## Search over biaxial strain in the (001) plane for a target Fermi velocity in AgMo (Cmmm)

Calculations with LDA in VASP determine at which biaxial strain in the (001) plane the Fermi velocity of AgMo (Cmmm) comes to 5.83 ×10⁵ m/s within 0.01 ×10⁵ m/s. The available settings are limited to -1.6, -0.8, 0, +0.8 and +1.6 %.

A first run at 0 % gives a value of 5.76 ×10⁵ m/s. The value falls short of the target. To find the direction, we run a second calculation at +0.8 %, which gives 5.70 ×10⁵ m/s. The last two runs define a straight line that meets the target at about -0.93 %. We therefore calculate at -0.8 %, the nearest option, which gives 5.83 ×10⁵ m/s. This value is within the tolerance, which ends the search.